The biaxial strain in the (110) plane at which the band gap of BeO (P4_2/mnm) reaches 6.87 eV, within 0.04 eV, is sought. It is determined by calculations with PBEsol in FLEUR. All crystal structures had first been relaxed with r2SCAN before the values were calculated. No settings other than 0, +1.5, +3 and +4.5 % are available for runs.

Starting at 0 %, the calculation yields 7.12 eV. The first run was made at an extreme of the available settings, and the value obtained was too high. Only the settings on one side therefore remain, and +3 % is taken next. It gives 6.57 eV. A straight line through the last two runs reaches the target at about +1.4 %. The nearest available setting, +1.5 %, gives 6.85 eV. The tolerance is met, and no further runs are needed. In all, three runs were made.